**Finding the biaxial strain in the (001) plane that gives KSbS2 (C2/c) the density I want**

To find the biaxial strain in the (001) plane at which KSbS2 (C2/c) has a density of 2.96 g/cm³ (within 0.01 g/cm³), I ran a series of PBE calculations with Quantum ESPRESSO 7.5. The choice is restricted to -0.75, 0, +0.75 and +1.5 %, since those are the only settings at which runs can be made.

The search begins at 0 %, which gives 3.03 g/cm³. At this point the result is too high. We know that stretching a crystal usually lowers its density, so the search moves to +0.75 %, and that run gives 2.99 g/cm³. A straight line through the last two runs reaches the target at about +1.31 %. The nearest available setting is +1.5 %, which gives 2.96 g/cm³. That is within the tolerance of the target, so the search stops here.